Which of 13 films that contain silicon has a work function of 4.0 eV, within 0.1 eV? To answer this, the work function is computed with PBEsol, using VASP 6.6.1, for one candidate at a time. Earlier calculations give the mean nearest-neighbour distance of each candidate, as listed in the following table.

| candidate | crystal structure | film | mean nearest-neighbour distance (Å) |
|---|---|---|---|
| LaNiSi2(001) | Cmcm | 6.1 Å | 2.508 |
| ZrPtSi(001) | Pnma | 7.5 Å | 2.549 |
| Ni2Si(001) | Pnma | 10.5 Å | 2.288 |
| TiPdSi2(100) | Pmn2_1 | 3.9 Å | 2.454 |
| MnSi(001) | P2_13 | 8.9 Å | 2.311 |
| PtIrSi2(010) | P2_1/m | 5.3 Å | 2.352 |
| CeSi(010) | Pnma | 5.8 Å | 2.699 |
| PdSi(010) | Pnma | 5.1 Å | 2.383 |
| HfCoSi(110) | half-Heusler | 8.1 Å | 2.351 |
| ScNbSi2(100) | Pmn2_1 | 5.5 Å | 2.503 |
| VSi2(0001) | P6_222 | 8.4 Å | 2.463 |
| W2MoSi6(110) | Fmmm | 5.9 Å | 2.423 |
| TiMnSi2(100) | Pmn2_1 | 3.8 Å | 2.411 |

Among films that contain silicon, a larger mean nearest-neighbour distance has mostly gone with a smaller work function in earlier results, and the search makes use of this.

The search begins with PdSi(010), and the calculation gives 4.7 eV. The value exceeds the target. The next choice is ZrPtSi(001), which has a larger mean nearest-neighbour distance of 2.549 Å, and the calculation gives 4.0 eV. That result is within the tolerance, so this is the crystal that was sought.